**Finding the strain along [1-100] under uniaxial stress that gives Rh3Te8 (R-3) a chosen density**

Using PBEsol in VASP, we look for the strain along [1-100] under uniaxial stress that brings the density of Rh3Te8 (R-3) to 8.521 g/cm³, within 0.004 g/cm³. Only the settings -2.25, -1.5, -0.75 and 0 % are available for runs.

At 0 %, the first value obtained is 8.432 g/cm³.

So far the result is too low, and we know that stretching a crystal usually lowers its density. That points to -0.75 % as the next setting. It gives 8.462 g/cm³.

On a straight line through the two most recent points, the target would be met at about -2.23 %. The closest available setting, -2.25 %, gives 8.521 g/cm³.

The result lies within the tolerance, which ends the search after three runs.

All of the runs above are collected in the following table, in the order in which they were made.

| strain (%) | density (g/cm³) |
|---|---|
| 0 | 8.432 |
| -0.75 | 8.462 |
| -2.25 | 8.521 |